We wish to determine the pressure that brings the mean nearest-neighbour distance of LaHO (Fddd) to 2.3606 Å, to within 0.0060 Å. The calculations are made in SIESTA 5.4.2 with optB88-vdW. The available settings are limited to 0, 3, 6, 9 and 12 GPa, and the answer must be sought among these.

At 0 GPa, the calculated value is 2.3979 Å. The value so far is too high. We know that pressure usually brings the atoms closer together, so the next setting to try is 6 GPa. It gives 2.3338 Å. A linear estimate from the last two runs places the target near 3.5 GPa. The closest setting we can use is 3 GPa, and there the result is 2.3639 Å. Since this value is close enough to the target of 2.3606 Å, the search is complete. It took three runs.

All of the calculations described above are gathered below, listed in the order in which they were made.

| pressure (GPa) | mean nearest-neighbour distance (Å) |
|---|---|
| 0 | 2.3979 |
| 6 | 2.3338 |
| 3 | 2.3639 |